For GaInN2 (R3m), the strain along [0001] under uniaxial stress was sought at which the volume per atom equalled 13.26 Å³ to within 0.02 Å³. The runs used PBEsol in Quantum ESPRESSO. Only the settings -1.5, 0, +1.5 and +3 % were available for the runs.

The search began at 0 %, which gave 13.36 Å³.

The current value was too high, and stretching a crystal usually gives it more volume. Accordingly, -1.5 % was chosen as the next setting. Its run gave 13.26 Å³. The run at -1.5 % gave 13.26 Å³, which met the target of 13.26 Å³. The search took two runs.